The target is a density of 6.27 g/cm³ ± 0.01 g/cm³ for Ge3SnO8 (Cmmm). The strain along [010] under uniaxial stress is varied, and each setting is evaluated with PET-OMat-S in UPET 0.3.1. Of all conceivable settings, runs are possible only at -2.4, -1.2, 0, +1.2 and +2.4 %.

An initial calculation at +2.4 % resulted in 6.02 g/cm³. It is known that stretching a crystal usually lowers its density. Because the current value is too low, +1.2 % was chosen next, and it yielded 6.08 g/cm³. Joining the last two results by a straight line puts the target at roughly -2.6 %. At -2.4 %, the nearest available setting, the result was 6.27 g/cm³. This lies within the tolerance, and the search was completed.